### AlAgTe2 (I-42d): finding the right share of Te replaced by Se for a target mean nearest-neighbour distance

We want the mean nearest-neighbour distance of AlAgTe2 (I-42d) at 2.5791 Å, within 0.0300 Å, and need the share of Te replaced by Se that gets us there. Method: PBEsol, program: VASP. The available settings are limited to 0, 50, 75 and 100 %, and the answer must be sought among these.

Starting point 75 %, result 2.4841 Å. That is too low, and one run doesn't show which way to go, so we tried 0 % next. It gives 2.6623 Å. A straight line through the last two runs hits the target at about 35 %. The nearest available setting is 50 %, which gives 2.5273 Å. The target of 2.5791 Å falls between the results for 0 % and 50 %, two neighbouring settings, but neither is within the tolerance. The closest is 50 %, at 2.5273 Å. A straight line between the two results reaches 2.5791 Å at about 31 %.

Here are all the runs from above, in the order they were made:

```
share replaced (%)	mean nearest-neighbour distance (Å)
75	2.4841
0	2.6623
50	2.5273
```